Sequential PBE calculations in CP2K 2026.2 are used to identify, among 9 crystals of four elements, a crystal with a volume per atom of 29.898 Å³ within 0.700 Å³.

For guidance, the already known mean atomic mass of the candidates is tabulated below.

\begin{tabular}{lrr}
\hline
candidate & structure & mean atomic mass (u) \\
\hline
TiNbSiC & R3m & 45.2 \\
CeFeCoGe2 & I-4m2 & 80.0 \\
Rb4PdPtF12 & R-3m & 48.4 \\
Si2SnPbC2 & Cm & 67.7 \\
KAlTeS & Pmm2 & 56.4 \\
Sr2ZrTiO6 & I4/m & 41.0 \\
HfZnO2F2 & R3m & 52.3 \\
GaInSbAs & P222\_1 & 95.3 \\
Sc2TiGeO7 & Cm & 29.3 \\
\hline
\end{tabular}

Previous results for crystals of four elements establish a tendency for the volume per atom to be larger where the mean atomic mass is higher. The search makes use of this.

The first calculation, for Si2SnPbC2, yields 19.110 Å³.

The value falls short of the target. GaInSbAs, whose mean atomic mass is higher at 95.3 u, is calculated next. It gives 30.118 Å³.

This crystal is therefore identified as the one sought, and no further candidates are examined.